Suppose we want the strain normal to the plane of Si2Ge3SnN8 (Pm) to be −1.7 %, give or take 0.2 %. What biaxial strain in the (001) plane is needed? Calculations with CHGNet 0.3.0, using the chgnet package, will tell us. You cannot pick any setting you like, though. A run can be carried out at -1.6, -0.8, +0.8 and +1.6 % only.

The first run, at +0.8 %, gives −0.9 %. So far the value is too high. Since a crystal that is stretched in a plane usually gets thinner across it, the next setting to try is +1.6 %, which gives −1.8 %. That is close enough to the target of −1.7 %, and we can stop. Interpolating between the runs we have made, exactly −1.7 % corresponds to about +1.511 %.